## Tuning the maximum zone-centre phonon frequency without LO shift of AlRh (CsCl type) through the pressure

We seek the pressure at which AlRh (CsCl type) attains a maximum zone-centre phonon frequency without LO shift of 318.30 cm⁻¹, within 2.00 cm⁻¹, using PET-OMAD-S calculations in UPET. Calculations are, however, available only at 0, 3, 6 and 12 GPa, so the answer must be drawn from these settings alone.

The calculation at 6 GPa returns 300.45 cm⁻¹. The result lies below the target, but one run cannot indicate the direction to move. A second run at 0 GPa gives 281.10 cm⁻¹. Drawing a straight line through the two most recent results, one expects the target at roughly 11.5 GPa. At 12 GPa, the nearest available setting, the value is 318.76 cm⁻¹. The target of 318.30 cm⁻¹ is thereby met to within the tolerance, and the search stops here.

All the runs discussed in this section are collected below, in order of execution.

```json
[
  {"pressure (GPa)": 6, "max. phonon at Γ, no LO shift (cm⁻¹)": 300.45},
  {"pressure (GPa)": 0, "max. phonon at Γ, no LO shift (cm⁻¹)": 281.10},
  {"pressure (GPa)": 12, "max. phonon at Γ, no LO shift (cm⁻¹)": 318.76}
]
```